We want the share of Zn replaced by Mg at which ZnO (rock salt) has a Young's modulus of 177 GPa, within 5 GPa. To find it, runs are made with MACE-MPA-0 in MACE. Only the settings 0, 25, 50, 75 and 100 % are available for calculation.

At 75 %, the starting point, the result is 247 GPa. This is above the target. With only one result, the direction is not yet known, so a second run at 100 % is needed. It yields 273 GPa. Drawing a straight line through the last two results, we expect the target at about 8 %. The nearest setting we can use is 0 %. It gives 179 GPa. Since this is close enough to 177 GPa, the search ends at this point.